The pressure is varied until the calculated band gap of KBiO2 (R-3m) comes within 0.004 eV of 0.906 eV. All runs use PBEsol in CP2K 2026.2. The admissible settings for a run are limited to 0, 5, 10 and 15 GPa.

The search begins at 10 GPa, where the result is 0.895 eV. The value lies below the target. To establish the direction, a second run is made at 5 GPa, with the result 0.869 eV. The direction of the last step was wrong. A run at 15 GPa, on the opposite side, yields 0.913 eV. The target value, 0.906 eV, falls between the results for 10 GPa and 15 GPa, which are neighbouring settings. Neither result lies within the tolerance, and the search therefore found no suitable setting. The setting 15 GPa comes closest, with 0.913 eV, and a linear estimate places the target near 13.1 GPa.